The aim is to find, among 11 crystals of space group R-3c, one with an effective electron mass of 0.61 mₑ, within 0.06 mₑ. Candidates are calculated one by one with PBEsol in Quantum ESPRESSO.

Below is the band gap for each candidate, as found in earlier calculations.

| candidate | band gap (eV) |
|---|---|
| Sc2O3 | 4.2 |
| MgSiO3 | 3.7 |
| CdCO3 | 2.8 |
| CaCO3 | 5.0 |
| YGaO3 | 4.1 |
| ScBO3 | 4.3 |
| NbCuO3 | 0.3 |
| LaGaO3 | 3.7 |
| NaNO3 | 3.1 |
| TlBO3 | 0.7 |
| Ga2O3 | 2.7 |

In earlier results for crystals of space group R-3c, band gap and effective electron mass mostly rise together. A candidate with a larger band gap is therefore expected to have a larger effective electron mass.

1. The search starts with TlBO3, which gives 0.33 mₑ.
2. Since the value is too low, CdCO3 is tried next for its larger band gap of 2.8 eV. It gives 0.58 mₑ.

The result lies within the tolerance, so this is the crystal being sought.